The task is to tune the pressure for ZnPb2TeS2 (I4mm) until its lattice parameter a is 3.8551 Å, give or take 0.0070 Å. Each run is a PET-OMAD-S calculation in UPET 0.3.1. The available settings are 0, 1.5, 3, 4.5 and 6 GPa. No other values can be run.

First run: 1.5 GPa. Result: 3.9564 Å.

The current result is too high. We know that pressure usually shortens the lattice parameters. So we move to 3 GPa. The result there is 3.9204 Å.

From the last two runs, a linear estimate gives about 5.7 GPa. The closest setting we can use is 6 GPa. This gives 3.8575 Å.

That is close enough to 3.8551 Å. We stop here.